This entry records a search over share of Zn replaced by Mg for ZnS (wurtzite). The target is a band gap of 2.154 eV, within 0.040 eV, and each run is a PBE+D3 calculation in GPAW. I used structures relaxed with PBE as input for these calculations. The available runs cover 0, 12.5, 50, 87.5 and 100 % and nothing in between.

My first calculation is at 100 %. It gives 3.268 eV. My first run used a setting at one end of the available range, and the value came out too high. That left only the settings on one side. I ran 50 % next, and it gave 2.584 eV. Drawing a straight line through the last two results puts the target at about 19 %. At 12.5 %, the nearest setting I can use, the result is 2.161 eV. This lies close enough to the target of 2.154 eV, and I stopped after three runs.